### Finding a wanted band gap among crystals that contain tin

The aim is to find which of 9 crystals that contain tin has a band gap of 0.452 eV, within 0.040 eV. The band gap is calculated with PBE+D3(BJ) in CP2K, one candidate at a time. The mean atomic mass of each candidate is already known and is listed in the table below.

| candidate | structure | mean atomic mass (u) |
|---|---|---|
| LiSnNO | Pca2_1 | 38.9 |
| SiSn3 | P3m1 | 96.1 |
| MgAuSn | half-Heusler | 113.3 |
| InSn | P4/mmm | 116.8 |
| Sn2INF4 | Pmmm | 56.8 |
| Na2AgSn | P6_3/mmc | 68.1 |
| ZnSn7O8 | Cm | 64.0 |
| SnS2 | Fd-3m | 60.9 |
| GeSnO4 | I-4m2 | 42.6 |

Earlier results for crystals that contain tin show that those with a higher mean atomic mass mostly have a smaller band gap. This guides the choice of candidates.

For the first candidate, SnS2, the calculated band gap is 0.995 eV. Because the last result is too high, the search moves to a crystal with a higher mean atomic mass, namely SiSn3 (96.1 u). The result is 0.000 eV. Since the result is below the target, a crystal with a lower mean atomic mass is chosen next. This is Na2AgSn, whose mean atomic mass is 68.1 u, and its result is 0.000 eV. The result lies below the target, so the search turns to ZnSn7O8, whose mean atomic mass of 64.0 u is lower. Its calculated value is 0.720 eV. The search ended without a match. Judging from the results so far and the rule that guided the search, the sought crystal should have a mean atomic mass between 64.0 u and 68.1 u, but none of the untried candidates falls in that range. The closest result, 0.720 eV, belonged to ZnSn7O8.